## Search over pressure for a given maximum zone-centre phonon frequency without LO shift of Cs2InCuI6 (Fm-3m)

Task: set the pressure so that the maximum zone-centre phonon frequency without LO shift of Cs2InCuI6 (Fm-3m) is 164 cm⁻¹, within 2 cm⁻¹. Method: MACE-MPA-0+D3(BJ). Program: MACE. Calculations can be done at 0, 1, 2 and 4 GPa and at no other setting.

The search starts at 1 GPa. The result is 136 cm⁻¹. This is too low. The direction is not yet known, so a second run is made at 0 GPa. It gives 125 cm⁻¹. From the last two runs, a straight line puts the target at about 3.5 GPa. At 4 GPa, the closest setting, the run gives 163 cm⁻¹. This matches 164 cm⁻¹ within the tolerance. The search stops after three runs.